**Finding the pressure that sets the lattice parameter c of YSc2N3 (Immm)**

Question: at which pressure does the lattice parameter c of YSc2N3 (Immm) reach 9.825 Å, within 0.007 Å? We answer this with PBE calculations in VASP. Runs can be done at 0, 2, 4, 6 and 8 GPa and nowhere else. Any answer has to come from one of these settings.

At 0 GPa, the first calculation gives 9.874 Å. So far the result is too high. From physics, pressure usually shortens the lattice parameters. The next setting is chosen on the side this points to. 4 GPa gives 9.806 Å. Drawing a straight line through the last two results gives about 2.9 GPa. The next run is at 2 GPa, the nearest option. The result is 9.839 Å. 2 GPa and 4 GPa are neighbours among the available settings. Their results bracket the target of 9.825 Å. Neither result is close enough. The better of the two is 2 GPa, which gives 9.839 Å. On a straight line between them, the target would sit at about 2.8 GPa.

All runs from this page are collected here. They appear in the order they were made.

```
pressure (GPa)  c (Å)
0               9.874
4               9.806
2               9.839
```